The exercise asked at which number of layers the electron affinity of WS2 (P6_3/mmc) reached 3.90 eV, within 0.01 eV. Calculations with rev-vdW-DF2 in CP2K 2026.2 were used to answer it. The structures used here had first been relaxed with a different method, PBE+D3(BJ). The available settings were 1, 2, 3 and 4 layers, and no calculations were made between or beyond them.

The first run, at 3 layers, gave 4.15 eV. The value was too high. Since one run could not tell us the direction, we tried 2 layers next and obtained 4.05 eV. Since the last step had not gone far enough, we continued to 1 layer, which gave 3.90 eV. The value was within the tolerance of the target, which ended the search.